12 crystals that contain nickel. Looking for a maximum zone-centre phonon frequency without LO shift of 244.4 cm⁻¹ (within 8.0 cm⁻¹). One calculation per candidate, PET-OMat-S in UPET. Earlier calculations give the mean nearest-neighbour distance of each candidate. They are listed below.

```
candidate             mean nearest-neighbour distance (Å)
NiCuSn8 (C222)                                      2.751
Mn2CoNi4Pt (Pmm2)                                   2.524
Ni2Pd2SiGe (P-6m2)                                  2.468
AlCoNi (P3m1)                                       2.487
CoNi7Si3Ge (Pm)                                     2.325
Zr2Ni2IrRuSi4 (C222)                                2.452
NiPt2Rh (P3m1)                                      2.621
Al4Ni3Cu2Pt (P3m1)                                  2.412
NiCuPd2Sn2 (Immm)                                   2.679
NiPdTeSe (P3m1)                                     2.614
Ni2HgSn (P-3m1)                                     2.639
Al2NiCu4 (R3m)                                      2.527
```

Among crystals that contain nickel, earlier results link a larger mean nearest-neighbour distance to a lower maximum zone-centre phonon frequency without LO shift in most cases. The choice follows this.

Started with AlCoNi. Got 349.2 cm⁻¹.

Too high. Next comes NiPt2Rh, whose mean nearest-neighbour distance is larger at 2.621 Å. Its result is 248.9 cm⁻¹.

The crystal we looked for is found. The search ends.